Which thickness of a film with (11-20) faces gives CdS (NiAs type) a surface energy of 0.14 J/m², within 0.01 J/m²? We answer this with PBE calculations in CP2K. We treat the settings as a discrete list: 3.8, 7.6, 11.5 and 15.3 Å. A run at any value outside this list is not possible.

The first run, at 11.5 Å, gives 0.29 J/m². The value lies above the target. A single run gives no direction, so we add a second run at 3.8 Å, which gives 0.14 J/m². This hits the target. The answer is 3.8 Å, with 0.14 J/m².